Search among films that contain silicon for a set ionisation energy

Among 14 films that contain silicon, we look for an ionisation energy of 5.237 eV within 0.100 eV, calculating one candidate after another with PBE in VASP. The table lists the band gap for each candidate, taken from earlier calculations.

```
candidate        crystal structure                   film  band gap (eV)
SiSn(10-10)               wurtzite        7.4 Å, H-capped            1.0
SiCO4(010)                      Cc                  3.9 Å            6.0
SiGeSn2(110)                  Imm2        4.1 Å, H-capped            2.3
SiGe(110)              zinc blende        4.0 Å, H-capped            2.2
MgSiSb2(010)                Pna2_1                  9.0 Å            0.8
Si5S2O8(001)                     –  9 Å, S at the surface            2.9
Si2Ge(001)                    C2/m        4.5 Å, H-capped            1.7
ZnAg2SiSe4(100)                I-4                  6.0 Å            1.6
Si6SnC(11-20)                  R3m                  3.8 Å            0.2
Si2C(100)                     Imm2                  9.7 Å            0.5
Si2P2O(010)                 Cmc2_1                  9.5 Å            1.1
HfSiO4(110)               I4_1/amd                  9.4 Å            4.4
Si3GeO8(010)                  Cmmm                  9.1 Å            2.1
Si4GeSn(100)                  Imm2        8.1 Å, H-capped            0.9
```

The choice is guided by earlier results for films that contain silicon: where the band gap is larger, the ionisation energy is mostly higher as well. The calculation for ZnAg2SiSe4(100), the first candidate, yields an ionisation energy of 5.635 eV. The result exceeds the target. We move to a smaller band gap and take SiSn(10-10) (1.0 eV), which yields 4.639 eV. The straight line through the last two results reaches the target at a band gap of about 1.4 eV. Next is Si2P2O(010), whose band gap of 1.1 eV is nearest, and the result is 5.246 eV. This crystal falls within the tolerance and is therefore the match. The search took three runs.